At which strain along [010] under uniaxial stress does the density of TiAl6W (C2/m) come to 5.410 g/cm³, within 0.005 g/cm³? This is determined by calculations with PET-MAD-S 1.6 in UPET 0.3.1. The search is confined to -1.5, 0, +1.5 and +3 %, since runs are possible at these settings only.

At −1.5 %, the first calculation yields 5.422 g/cm³. The result so far is too high, and stretching a crystal usually lowers its density. On that basis the search continues with 0 %, which returns 5.396 g/cm³. Neither −1.5 % nor 0 % gives a result within tolerance, although the target of 5.410 g/cm³ lies between them and no setting exists in between. The better of the two is −1.5 %, at 5.422 g/cm³. A linear estimate places the target at approximately −0.8 %.